Calculations with PBE in the unnamed code are used to find the pressure at which the density of Sn2Pb2Se3S (I4/mmm) equals 6.89 g/cm³ to within 0.01 g/cm³. The search is confined to 0, 0.5, 1, 1.5 and 2 GPa, since runs are possible at these settings only.

A first run at 0 GPa gives a value of 6.76 g/cm³.
Status: the value is too low. It is known that pressure raises the density. Setting 1 GPa lies on the side this indicates, and its result is 6.89 g/cm³.
This agrees with the target within tolerance, which ends the search.